We want the thickness of a film with (100) faces at which the surface energy of LaNiBP (P4/nmm) reaches 1.122 J/m², within 0.008 J/m², and we find it with r2SCAN calculations in the unnamed plane-wave code. The runs are limited to 6, 8.1, 10.1 and 12.1 Å, and nothing in between.

We begin with 10.1 Å, which gives 1.159 J/m².

That is too high, and one run doesn't tell us which way to go, so we try 12.1 Å next, which gives 1.126 J/m². Close enough: the result sits within the tolerance, so the search ends here.